# Which of the crystals of three elements has the wanted band gap

Calculations with PBEsol0 in VASP are used to find which of 12 crystals of three elements reaches a band gap of 5.42 eV, within 0.20 eV. We go through the candidates one by one. Before these calculations, each structure had been relaxed with PBEsol.

The mean atomic mass is already known for every candidate. It is listed below.

| candidate | structure | mean atomic mass (u) |
|---|---|---|
| Hg4SeS3 | P-43m | 122.19 |
| LaAlO3 | R-3c | 42.78 |
| Cd4TeS3 | P-4m2 | 84.18 |
| Cu8SO3 | P-42m | 49.04 |
| RbLuO2 | R-3m | 73.11 |
| CdHgO2 | P3m1 | 86.25 |
| NdClO | Cmme | 65.23 |
| Rb2SnI6 | Fm-3m | 116.78 |
| ScTaO4 | P2/c | 48.32 |
| ScPtSb | half-Heusler | 120.60 |
| In2AsP | P3m1 | 83.88 |
| Ga4InN5 | I-4 | 46.37 |

Among crystals of three elements, a higher mean atomic mass has mostly gone with a smaller band gap in earlier results. This helps us decide which candidate to try.

Our first calculation is for Hg4SeS3. The band gap is 0.77 eV.

Too low. To bring the value up, we move to a lower mean atomic mass. The next candidate is NdClO with 65.23 u, and it gives 5.29 eV.

We are now within the tolerance, so this is the crystal the search was meant to find.